To find a volume per atom of 25.9 Å³, within 0.8 Å³, among 15 crystals of two elements, I ran MS2 calculations in VASP for one candidate after another. The mean atomic mass is already known for all candidates:

```json
[
  {"candidate": "NbB2", "structure": "P6/mmm", "mean atomic mass (u)": 38},
  {"candidate": "GaN", "structure": "zinc blende", "mean atomic mass (u)": 42},
  {"candidate": "GaSb", "structure": "zinc blende", "mean atomic mass (u)": 96},
  {"candidate": "SnS2", "structure": "I-42d", "mean atomic mass (u)": 61},
  {"candidate": "LaBr3", "structure": "P6_3/m", "mean atomic mass (u)": 95},
  {"candidate": "V3Ge", "structure": "Pm-3n", "mean atomic mass (u)": 56},
  {"candidate": "HfC", "structure": "zinc blende", "mean atomic mass (u)": 95},
  {"candidate": "CdS", "structure": "zinc blende", "mean atomic mass (u)": 72},
  {"candidate": "GaAs", "structure": "zinc blende", "mean atomic mass (u)": 72},
  {"candidate": "SiGe", "structure": "zinc blende", "mean atomic mass (u)": 50},
  {"candidate": "PtTe2", "structure": "CdI2 type", "mean atomic mass (u)": 150},
  {"candidate": "MnPt3", "structure": "Cu3Au type", "mean atomic mass (u)": 160},
  {"candidate": "LiO", "structure": "P4_2/mnm", "mean atomic mass (u)": 11},
  {"candidate": "GaP", "structure": "zinc blende", "mean atomic mass (u)": 50},
  {"candidate": "KAu", "structure": "CsCl type", "mean atomic mass (u)": 118}
]
```

Earlier results for crystals of two elements show that those with a higher mean atomic mass mostly also have a larger volume per atom, and this is used to guide the choice of candidates. The first candidate is KAu, with a calculated volume per atom of 30.3 Å³. The value is too high. Moving to a lower mean atomic mass, the next candidate was LaBr3, with 95 u, and it gave 31.5 Å³. The result for LaBr3 moved away from the target, against the rule of thumb, so the mean atomic mass is evidently not all that counts. Since the result is above the target, I chose a crystal with a lower mean atomic mass, namely CdS (72 u), which gave 25.4 Å³. CdS meets the target with 25.4 Å³, after three runs.